Task: find which of 10 crystals of space group C2/m has a volume per atom of 15.768 Å³ within 0.800 Å³, calculating the volume per atom with SevenNet-l3i5 in SevenNet for one candidate at a time. The mean atomic mass, already known, is listed for each candidate:

| candidate | mean atomic mass (u) |
|---|---|
| MnFe6 | 56 |
| TiV3O8 | 27 |
| Na3HF2 | 18 |
| Ni2Cu2Ru | 69 |
| Li5SbO5 | 21 |
| Cs4AgF5 | 73 |
| Mg5Zn2O7 | 26 |
| Y2Si2Se7 | 72 |
| Li4NbCu3O8 | 27 |
| Li2Au3H6 | 56 |

The choice is guided by earlier results for crystals of space group C2/m: a higher mean atomic mass mostly means a larger volume per atom.

MnFe6 comes first and yields 10.800 Å³. Too low. Next is Y2Si2Se7, whose mean atomic mass is higher (72 u). Result: 29.209 Å³. To come down, the search turns to a lower mean atomic mass: Ni2Cu2Ru (mean atomic mass 69 u) yields 11.743 Å³. The search closes without a find. Between 69 u and 72 u, where the results and the guiding rule put the mean atomic mass of the wanted crystal, there is no untried candidate. Of all results, the one for Ni2Cu2Ru came closest, at 11.743 Å³.